**Matching a wanted maximum zone-centre phonon frequency without LO shift within crystals of space group P-3m1**

Which of these 12 crystals of space group P-3m1 comes to a maximum zone-centre phonon frequency without LO shift of 321.4 cm⁻¹, within 20.0 cm⁻¹? Each is calculated in turn with PET-OMAD-S using UPET 0.3.1. Previous calculations supply the following values of bulk modulus:

```
candidate  bulk modulus (GPa)
InAuPd2                142.30
Ca2MgS3                 63.92
ZrCu2Bi2                41.59
La2SO2                  93.88
HfMoC2                 264.65
Ga3Pt2                 138.73
SrMg2As2                47.55
SrCd2As2                51.51
Ta2VC3                 302.00
CaMg2Bi2                35.42
Sc3C2I                  96.70
BaCd2P2                 54.50
```

Earlier results for crystals of space group P-3m1 show that those with a higher bulk modulus mostly have a higher maximum zone-centre phonon frequency without LO shift. This guides the choice among the candidates.

For BaCd2P2, calculated first, the result is 254.3 cm⁻¹. The last value is too low. A higher bulk modulus points to La2SO2, at 93.88 GPa, which gives 327.7 cm⁻¹. With a value this close to the target of 321.4 cm⁻¹, this crystal is the answer, found after two runs.